# Search over biaxial strain in the (010) plane for a target Sommerfeld coefficient in MnB (Cmcm)

For MnB (Cmcm), we searched for the biaxial strain in the (010) plane at which the Sommerfeld coefficient equals 9.1 mJ/(K²·mol of atoms) to within 0.2 mJ/(K²·mol of atoms), using PBEsol+DMFT as implemented in w2dynamics. The geometries entering these calculations come from a prior relaxation with PBEsol. The DMFT results are for the paramagnetic state at 600 K. Only the settings -1.6, -0.8, 0, +0.8 and +1.6 % are accessible in these calculations.

The search begins at +1.6 %, with a result of 11.1 mJ/(K²·mol of atoms). Because the first run was made at an extreme setting and its value came out too high, the search can move in one direction only. With +0.8 %, the result is 10.2 mJ/(K²·mol of atoms). Fitting a straight line to the last two points gives an estimate of about -0.18 %. The next run is at the nearest available setting, 0 %, and gives 9.1 mJ/(K²·mol of atoms). That result lies within the tolerance, so the search stops after three runs.

All of the runs described in this section are summarized below, in the sequence in which they were performed.

| strain (%) | Sommerfeld coefficient γ (mJ/(K²·mol of atoms)) |
|---|---|
| 1.6 | 11.1 |
| 0.8 | 10.2 |
| 0 | 9.1 |